The question in this part is which of 9 crystals that contain arsenic has an effective electron mass of 0.309 mₑ, within 0.010 mₑ, where the effective electron mass is calculated for one candidate at a time with SCAN in GPAW 26.7.0. For the structures, I used geometries that had been relaxed earlier with PBEsol. Earlier calculations provide the band gap of all the candidates, and these values are collected in the following table.

```
candidate,band gap (eV)
MgAs2O6 (P4_2/mnm),1.141
Al4Ga2As5P (P3m1),1.386
Al2SbAs (P-4m2),0.991
Al2InAs2P (P3m1),1.206
Al2BAs2P (P3m1),0.903
Ga3AlAs4 (I-42m),1.101
Al3As2P (P3m1),1.665
Ga2In4As3P3 (Cm),0.560
GaIn2As2P (Cm),0.448
```

The choice of candidates was guided by earlier results for crystals that contain arsenic, which show that those with a larger band gap mostly have a larger effective electron mass as well. The first calculation was done for Ga3AlAs4, and the result is 0.063 mₑ. Since the result is too low, I chose a crystal with a larger band gap next, namely Al3As2P (1.665 eV), and it gives 0.321 mₑ. Since the result is too high, I chose a crystal with a smaller band gap next, namely Al4Ga2As5P (1.386 eV), and it gives 0.116 mₑ. This brings the search to an end without a result. The computed values and the rule behind the search point to a band gap from 1.386 eV to 1.665 eV for the crystal we want, and the list of untried candidates contains nothing in that window. The closest we came was Al3As2P, at 0.321 mₑ.